This part of the data set looks for a crystal among 8 crystals that contain boron whose effective electron mass is 0.24 mₑ, to within 0.01 mₑ. Candidates are calculated one after the other with optB86b-vdW in VASP 6.6.1. Earlier calculations supply the band gap of the candidates, and the table below gathers these values.

| candidate | band gap (eV) |
|---|---|
| AlB2N3 (I-4m2) | 3.3 |
| InBPN (P-6m2) | 0.5 |
| AlBN2 (P3m1) | 4.2 |
| AlBPN (P-6m2) | 0.8 |
| GaBPN (P-6m2) | 0.9 |
| AlBSbP (P3m1) | 0.7 |
| B2PN (P-6m2) | 0.5 |
| GaBSbAs (R3m) | 0.7 |

Among crystals that contain boron, earlier results indicate that a larger band gap mostly goes with a larger effective electron mass, so the search was steered by the band gap of each candidate. The first candidate is AlBPN, which gives 0.22 mₑ. That result is too low, so the next candidate is a crystal with a larger band gap: GaBPN, whose band gap is 0.9 eV. It gives 0.24 mₑ. With this the search ended, since this crystal meets the target of 0.24 mₑ, after two runs in total.